Which biaxial strain in the (001) plane puts the volume per atom of Nb4AsP3 (C2) at 17.223 Å³, allowing 0.030 Å³ either way? Runs with PET-OMat-S in UPET provide the answer. Runs were possible at a fixed set of values, namely 0, +0.8, +1.6 and +2.4 %.

The search begins at 0 %, which gives 16.599 Å³. The value stands too low at this point. Because stretching a crystal usually gives it more volume, the right move is clear. The search goes to +1.6 %. There it finds 17.011 Å³. By a linear estimate, the target lies near +2.42 %. The next run uses the closest setting, +2.4 %. It returns 17.216 Å³. That counts as a match for 17.223 Å³. The search stops after three runs.